# Finding the pressure that gives Si5C3 (Pm) a chosen density

At what pressure does the density of Si5C3 (Pm) reach 3.14 g/cm³, within 0.01 g/cm³? Calculations with r2SCAN in VASP answer this. Runs are possible only at 0, 3, 6 and 12 GPa.

At 6 GPa, the result is 3.27 g/cm³.

So far the result is too high. We know that pressure raises the density. That points to 0 GPa, which gives 3.14 g/cm³.

The target is 3.14 g/cm³, and this result lies within the tolerance. We stop here.